### Screening crystals that contain zirconium by density of states near the Fermi level

Calculations in SIESTA 5.4.2 with PBEsol give the density of states near the Fermi level of one candidate at a time. The search covers 10 crystals that contain zirconium. The target is 0.587 states/eV per atom, within 0.030 states/eV per atom. Earlier calculations give the mean nearest-neighbour distance of each candidate. The table lists them.

| candidate | mean nearest-neighbour distance (Å) |
|---|---|
| ZrNi2Sn (Heusler) | 2.6987 |
| Zr6Ga2Pt (P-62m) | 2.8188 |
| Zr4CoAu (I422) | 2.7511 |
| ZrNiSiGe (Pm) | 2.4531 |
| Zr2CN (P4/mmm) | 2.3085 |
| ZrTiSiGe (Pm) | 2.5816 |
| ZrGaNi2 (Heusler) | 2.6130 |
| ZrTaCN (P4/mmm) | 2.2442 |
| ZrMoN2 (R-3m) | 2.2100 |
| ZrSnTe4 (Cmmm) | 2.8679 |

We can use a trend here. Earlier results for crystals that contain zirconium show that the density of states near the Fermi level is mostly higher where the mean nearest-neighbour distance is larger. This points to the next candidate. Candidate one is ZrTaCN. Its calculated density of states near the Fermi level is 0.313 states/eV per atom. The value is below the target. Next is ZrTiSiGe, with a larger mean nearest-neighbour distance of 2.5816 Å. It gives 0.277 states/eV per atom. This goes against the rule of thumb. ZrTiSiGe moved the result away from the target. Other factors matter besides mean nearest-neighbour distance. The search continues. To raise the result, the search moves to a larger mean nearest-neighbour distance, selecting ZrSnTe4 (2.8679 Å). The value obtained is 0.607 states/eV per atom. The result matches 0.587 states/eV per atom within the tolerance. The search among the crystals stops here.